Screening crystals of space group P4/mmm for a target density of states near the Fermi level

The search covers 8 crystals of space group P4/mmm for a density of states near the Fermi level of 0.282 states/eV per atom ± 0.010 states/eV per atom. Each candidate is calculated separately with PBEsol+D3(BJ) in GPAW. The calculations used structures previously relaxed with r2SCAN.

The candidates, with their known mean atomic mass:

```
candidate,mean atomic mass (u)
BiSb,165.4
CaSnBi2,144.2
InAu,155.9
CaSnPb2,143.3
MgZnCu6,58.9
NaLaPb2O6,67.2
AuSn,157.8
Cd2Cu2N,73.2
```

Earlier results for crystals of space group P4/mmm show that those with a higher mean atomic mass mostly have a higher density of states near the Fermi level. This guides the choice of the next candidate. Starting with CaSnPb2, the calculated density of states near the Fermi level is 0.375 states/eV per atom. To bring the value down, Cd2Cu2N (mean atomic mass 73.2 u, so lower) is tried: 0.369 states/eV per atom. The result is above target. Next is MgZnCu6, with a lower mean atomic mass of 58.9 u, giving 0.289 states/eV per atom. With this result inside the tolerance, this crystal is the answer. The search ends.